Task: find the strain along a shortest lattice vector under uniaxial stress at which the band gap of ZrSe2 (single layer) reaches 0.339 eV, within 0.005 eV. Calculations with PBEsol in FLEUR answer this. At -1.2, 0, +1.2 and +2.4 % a run is possible, and at no other setting.

The first run, at 0 %, gives 0.329 eV.
The value falls short of the target. To find the direction, a second run is made at -1.2 %. Result: 0.203 eV.
Moving that way was a mistake. A run at +1.2 %, on the other side, yields 0.342 eV.
That is within the tolerance of the target, so the search ends.
Exactly 0.339 eV lies at about +0.92 %, interpolating between runs.